**Lattice parameter a of Hf3Nb2N5 (R-3m) as a function of pressure**

Task: find the pressure at which Hf3Nb2N5 (R-3m) has a lattice parameter a of 3.1282 Å, within 0.0020 Å. The runs use PBEsol in VASP 6.6.1. The choice of setting is limited to 0, 3, 6 and 12 GPa.

The calculation at 0 GPa comes first. It gives 3.1390 Å. The result is too high. Recall that pressure usually shortens the lattice parameters. We therefore try 6 GPa and get 3.1192 Å. A straight line through the last two runs reaches the target at about 3.3 GPa. The nearest available setting is 3 GPa. It gives 3.1288 Å. The value lies within the tolerance, so we stop.